For 9 sulfur-doped crystals, MACE-MPA-0 calculations in MACE 0.3.16 determine the substitution energy one crystal at a time until one matches 3.25 eV within 0.10 eV.

Each candidate already has a distance to the site's neighbours from earlier calculations. The table collects these values.

```
candidate	crystal structure	defect	mean distance to neighbours (Å)
Sc2Ge3Te3Se3	C2/m	S-doped, cell of 33 atoms	2.7885
GaAlN2	P-4m2	S-doped, cell of 32 atoms	2.2649
Ti3CN2	P-3m1	S-doped, cell of 24 atoms	2.3170
TaNbN2	Imm2	S-doped, cell of 32 atoms	2.3628
Si2GeN4	R3m	S-doped, cell of 28 atoms	2.1564
Al2In2PN3	Cm	S-doped, cell of 32 atoms	2.3527
LaFe4P12	Im-3	S-doped, cell of 34 atoms	2.3184
Zr2CN	R-3m	S-doped, cell of 28 atoms	2.4955
ScTaC2	R-3m	S-doped, cell of 28 atoms	2.4448
```

For sulfur-doped crystals, earlier results link a larger distance to the site's neighbours to a lower substitution energy in most cases, and the choice of the next candidate follows this trend. We start with S-doped Zr2CN, whose substitution energy comes out as 1.11 eV. Since the value is too low, we move to a smaller distance to the site's neighbours and calculate S-doped GaAlN2 (2.2649 Å), which yields 1.53 eV. To raise the value, the next candidate is S-doped Si2GeN4, with a smaller distance to the site's neighbours of 2.1564 Å. It gives 3.69 eV. The results so far and the search rule suggest that the wanted crystal should have a distance to the site's neighbours between 2.1564 Å and 2.2649 Å. No untried candidate falls in this range, so the search stops here. Across three runs, the closest value is 3.69 eV, for S-doped Si2GeN4.